The task is to find, among 13 crystals with the zinc-blende structure, one with a maximum zone-centre phonon frequency without LO shift of 142.0 cm⁻¹ to within 10.0 cm⁻¹. I run CHGNet 0.3.0 in the chgnet package for one candidate after another. Earlier calculations provide the mean nearest-neighbour distance for all candidates, as follows.

```
candidate  mean nearest-neighbour distance (Å)
GeSn                                      2.70
ZnTe                                      2.68
TaGe                                      2.56
ZnO                                       2.00
BP                                        1.97
NbGe                                      2.55
InP                                       2.58
HfGe                                      2.65
BAs                                       2.10
AlAs                                      2.48
ZnSe                                      2.49
InAs                                      2.68
BN                                        1.57
```

Earlier results for crystals with the zinc-blende structure show that those with a larger mean nearest-neighbour distance mostly have a smaller value of maximum zone-centre phonon frequency without LO shift. I use this to choose the next candidate.

My first run is for BN, and the result is 767.2 cm⁻¹. That is too high, so I take a crystal with a larger mean nearest-neighbour distance next: ZnTe, whose mean nearest-neighbour distance is 2.68 Å. It gives 156.3 cm⁻¹. The result is above the target. Next is GeSn, with a larger mean nearest-neighbour distance of 2.70 Å, which gives 143.2 cm⁻¹. This is the crystal I was looking for, so the search ends here.